## Finding a set band gap among crystals of four elements

Which of 9 crystals of four elements has a band gap of 4.76 eV, within 0.20 eV? Runs with r2SCAN+rVV10 in VASP test one candidate at a time. These calculations start from structures relaxed with another method, PBEsol.

Known mean atomic mass of the candidates:

| candidate | structure | mean atomic mass (u) |
|---|---|---|
| ZrHf2GeO8 | C2/m | 54.1 |
| Al6GaSbN8 | Pm | 29.1 |
| Ge4TeSe2S | Cm | 76.0 |
| HfNb2MnP2 | Pmn2_1 | 80.2 |
| Mg2Sn3SeS4 | Imm2 | 61.2 |
| Ba2CuMoSe6 | I4/m | 90.8 |
| ZrHfCN | Pm | 73.9 |
| Cs2RbInF6 | Fm-3m | 58.0 |
| Mg4SiGeO8 | P3m1 | 23.3 |

Among crystals of four elements, a higher mean atomic mass mostly goes with a smaller band gap, according to earlier results. We use this to choose the next candidate.

First candidate: Ba2CuMoSe6. Its band gap comes out at 0.00 eV.

The result is too low. Next is a crystal with a lower mean atomic mass: ZrHf2GeO8, with 54.1 u. It gives 2.45 eV.

Too low. So the next candidate has a lower mean atomic mass. This is Al6GaSbN8, at 29.1 u. Result: 0.00 eV.

The result for Al6GaSbN8 moved away from the target. This goes against the rule of thumb. So the mean atomic mass is not all that counts. The search goes on. As the result is too low, Mg4SiGeO8 is calculated next, its mean atomic mass of 23.3 u being lower. It yields 4.65 eV.

This crystal is the one sought. The search ends.